A target density of states near the Fermi level of 0.303 states/eV per atom for SrLiSn (P6_3/mmc), within 0.020 states/eV per atom, is approached by varying the share of Sn replaced by Al, with each run computed using PBEsol in Quantum ESPRESSO 7.5. The accessible settings were limited to 0, 25, 50 and 75 %, and no intermediate values were considered.

At 75 %, a value of 0.585 states/eV per atom is obtained. The value from the first run at an extreme setting was found to be too high, which left settings on one side only. 50 % was taken next and gave 0.424 states/eV per atom.

A straight line through the last two runs reaches the target at about 31 %. The nearest available setting, 25 %, gives 0.307 states/eV per atom. The tolerance is therefore satisfied, and the search was completed after three runs.